We look among 15 crystals that contain cobalt for one with a density of 8.5 g/cm³, within 0.2 g/cm³. The density is calculated for one candidate at a time, with PET-OMat-S in UPET 0.3.1.

The mean atomic mass is known for every candidate. It is listed below.

| candidate | mean atomic mass (u) |
|---|---|
| Fe3CoNi5Pt3 (Pmmm) | 92.1 |
| CoNiCu (Imm2) | 60.4 |
| Co9Pd5 (P3m1) | 75.9 |
| CoRu2Si6 (P-3m1) | 47.7 |
| Mg5Co9Sb7 (P-6) | 71.6 |
| MnCo2Ge (Heusler) | 61.4 |
| ZrCo6Si2Ge4 (P-6m2) | 60.9 |
| Fe5CoNi4 (C2/m) | 57.3 |
| HfCo3P2 (P6/mmm) | 69.5 |
| CoCu (P2/m) | 61.2 |
| CoH (rock salt) | 30.0 |
| BaSrMnCoO5 (Pmmm) | 46.5 |
| FeCo6Pd (Pmm2) | 64.5 |
| Mn2GaCoN (P4/mmm) | 50.5 |
| Al3Co2 (R-3m) | 39.8 |

For crystals that contain cobalt, mean atomic mass and density mostly rise together in earlier results. A higher mean atomic mass therefore suggests a higher density.

First, FeCo6Pd: the density is 9.4 g/cm³. This is too high, so a crystal with a lower mean atomic mass is next: Fe5CoNi4, with 57.3 u. It gives 8.5 g/cm³. The result is close enough to 8.5 g/cm³, so this is the crystal looked for.